## Finding the strain along [100] under uniaxial stress at which FeCoB2 (Amm2) reaches a given Fermi velocity

The Fermi velocity of FeCoB2 (Amm2) should reach 1.99 ×10⁵ m/s, within 0.01 ×10⁵ m/s. The strain along [100] under uniaxial stress needed for this is found from PBE calculations in VASP 6.6.1. Calculations are available only at the following settings: -2, -1, 0, +1 and +2 %.

A first run is made at 0 %. It gives 2.05 ×10⁵ m/s.

The result lies above the target, and one run cannot show which way to move. The run at +2 % gives 1.93 ×10⁵ m/s.

A straight line through the last two runs reaches the target at about +1.0 %. The nearest available setting, +1 %, gives 1.99 ×10⁵ m/s.

The result meets the target of 1.99 ×10⁵ m/s within the tolerance, so no further run is needed. The search took three runs.